# Screening films that contain fluorine for a given ionisation energy

The task is to find an ionisation energy of 5.924 eV, within 0.200 eV, among 12 films that contain fluorine. Candidates are calculated one at a time using r2SCAN in VASP 6.6.1. All crystals entered the calculations in structures previously relaxed with PBEsol. Below is the band gap of each candidate, as obtained in earlier calculations.

\begin{tabular}{lrrr}
\hline
candidate & crystal structure & film & band gap (eV) \\
\hline
AgF(001) & rock salt & 9.8 Å & 0.364 \\
MgF2(001) & rutile & 4.6 Å & 6.516 \\
CaClF(111) & – & 8 Å, F at the surface & 5.460 \\
PbF2(010) & Pnma & 9.6 Å & 4.685 \\
BaZnF4(110) & Cmc2\_1 & 12.1 Å & 5.285 \\
CaF2(111) & fluorite & 6.2 Å & 7.530 \\
Sr2Zn2BiAsF2(100) & – & 8 Å, Bi at the surface & 0.327 \\
Zr3Si3Br2N6F4(010) & – & 7 Å, Br at the surface & 3.184 \\
SrF2(111) & fluorite & 16.6 Å & 7.319 \\
TiInF4(110) & P-43m & 7.2 Å & 0.774 \\
AgHF2(11-20) & R-3m & 9.3 Å & 2.181 \\
LuF3(10-10) & P-3m1 & 16.5 Å & 7.937 \\
\hline
\end{tabular}

Earlier results for films that contain fluorine show that those with a larger band gap mostly have a higher ionisation energy. This guides the choice of candidates.

The first result, for Sr2Zn2BiAsF2(100), is 2.861 eV. To raise the value, the next candidate has a larger band gap. This is PbF2(010) at 4.685 eV, giving 6.349 eV. To bring the value down, the next candidate has a smaller band gap. This is Zr3Si3Br2N6F4(010) at 3.184 eV, giving 6.041 eV. That meets the target of 5.924 eV within the tolerance. The search ends here, after three runs.